Determination of the biaxial strain in the (001) plane that yields a target in-plane stress in CoNiB (Ima2)

This section determines the biaxial strain in the (001) plane at which the in-plane stress of CoNiB (Ima2) equals -7.283 GPa to within 0.700 GPa, using PBEsol calculations in VASP 6.6.1. Within the present scheme, calculations are possible exclusively at -1.6, -0.8, +0.8 and +1.6 %.

At +1.6 %, the first calculation yields 6.641 GPa.

The current value is too high. It is known that more stretching needs more tensile stress. The search therefore moves to -0.8 %, which yields -3.549 GPa.

From a linear estimate based on the last two runs, the target lies at about -1.68 %. The next run is therefore made at -1.6 %, the nearest available setting, and gives -7.235 GPa.

Since this is within the tolerance, the search terminates here, having required three runs.